**Finding the pressure that gives Ti6GaPb (P-6m2) a chosen lattice parameter c**

The target is a lattice parameter c of 4.689 Å for Ti6GaPb (P-6m2), within 0.004 Å. The setting to vary is the pressure. Each run uses PBE in VASP. The available settings are 0, 2, 4 and 8 GPa. No others can be used.

We start at 0 GPa. The result is 4.737 Å. The value so far is too high. We know that pressure usually shortens the lattice parameters. The next setting is therefore 2 GPa. It gives 4.713 Å.

From the last two runs, a straight line gives about 4.0 GPa. We take 4 GPa, the nearest setting. It returns 4.690 Å. This is within the tolerance. The search ends.